Shear strain between [110] and [001] as a route to a target mean nearest-neighbour distance in GeO2 (rutile)

Which shear strain between [110] and [001] gives GeO2 (rutile) a mean nearest-neighbour distance of 1.8707 Å, within 0.0010 Å, is determined here by calculations with rigid-ion Morse in LAMMPS 22 Jul 2025. Runs could be performed at 0, +1.5, +3 and +4.5 % and at no other settings.

At 0 %, the first run yields 1.8961 Å. With the first run placed at the extreme end of the range and its result too high, the search could only move in one direction. +1.5 % was therefore tried next, giving 1.8876 Å.

Drawing a straight line through the last two results puts the target near +4.5 %, so the next run is at +4.5 %, the closest setting available. It gives 1.8707 Å. The result falls within the tolerance, which concluded the search.